## Which biaxial strain in the (001) plane brings Cd2TeSe (P-4m2) to the wanted density

I searched for the biaxial strain in the (001) plane at which the density of Cd2TeSe (P-4m2) is 5.607 g/cm³, give or take 0.010 g/cm³, using PBE in GPAW 26.7.0. Keep in mind that the calculations can only be done at -4.5, -3, -1.5 and 0 %.

The run at 0 % came first, with 5.489 g/cm³. With the current value too low, and given that stretching a crystal usually lowers its density, the sensible next step was -3 %. It produced 5.613 g/cm³. This lands close enough to the target of 5.607 g/cm³, and the search ended after two runs.